## Search over pressure for a chosen lattice parameter a of Ti4Co7Si3Ge3 (R3m)

The question is which pressure brings the lattice parameter a of Ti4Co7Si3Ge3 (R3m) to 10.65 Å, within 0.01 Å. Each run uses MACE-MPA-0 in MACE 0.3.16. Only the settings 0, 2, 4 and 8 GPa are available for runs.

A first calculation at 8 GPa yields 10.54 Å. The value so far is too low. Since pressure usually shortens the lattice parameters, the next run uses 4 GPa, which gives 10.61 Å. The last two runs, joined by a straight line, point to about 1.7 GPa. 2 GPa is the closest available and gives 10.65 Å. That is close enough to 10.65 Å, within tolerance, so no further run is made.